**Searching crystals that contain silver for a target mean nearest-neighbour distance**

Which of these 13 crystals that contain silver has a mean nearest-neighbour distance of 2.546 Å, give or take 0.020 Å? We go through them one by one, computing the mean nearest-neighbour distance with PET-MAD-S 1.6 in UPET.

The table below gives the mean atomic mass, which we already have for each candidate.

| candidate | mean atomic mass (u) |
|---|---|
| K2NbAgS4 (Fddd) | 50.90 |
| ScAgSe2 (I-42d) | 77.69 |
| Li4AgCl5 (I4/mmm) | 31.29 |
| Al5AgS8 (F-43m) | 35.66 |
| BaAgSeF (P4/nmm) | 85.79 |
| Cu2AgPb (F-43m) | 110.54 |
| NbAg7 (Im-3m) | 106.00 |
| Ag5Bi3Sb4 (Pmm2) | 137.78 |
| In2CuAg5 (Pm) | 104.07 |
| Al7Ag (Cmmm) | 37.09 |
| SrAg2Si2 (I4/mmm) | 71.91 |
| SrAgSeBr (P4/nmm) | 88.59 |
| K2AgCl3 (P-3m1) | 48.74 |

Earlier results for crystals that contain silver show that a higher mean atomic mass mostly goes with a larger mean nearest-neighbour distance, and we use that to pick the next candidate. We start with SrAg2Si2, and its mean nearest-neighbour distance comes out as 2.649 Å. The value lies above the target. A crystal with a lower mean atomic mass should help, so K2NbAgS4 (50.90 u) is next, giving 2.588 Å. Drawing a straight line through the last two points, the target should sit near a mean atomic mass of 36.43 u. The closest remaining candidate is Al7Ag, at 37.09 u, which gives 2.820 Å. That went the wrong way: Al7Ag takes us further from the target, which shows the mean atomic mass alone doesn't decide it. We keep going. We're above the target, so we pick Li4AgCl5, whose mean atomic mass of 31.29 u is lower. That gives 2.532 Å. That settles it: this crystal is the one we were looking for.